Finding the strain along [110] under uniaxial stress that gives Ga4AsP3 (P-43m) the desired uniaxial stress

Calculations with GFN1-xTB in tblite 0.8.0 were used to determine at which strain along [110] under uniaxial stress the uniaxial stress of Ga4AsP3 (P-43m) comes to -2.542 GPa, within 0.200 GPa. Runs are available at -2.4, -1.2, +1.2 and +2.4 % and at no other settings, which means the setting in question can only be one of these.

The search begins at +1.2 %, where the result is 1.115 GPa. It is known that more stretching needs more tensile stress. With the current value too high, this pointed the search toward -2.4 %, and the run there gave -2.478 GPa. This lies within the tolerance, so the search ends here after two runs.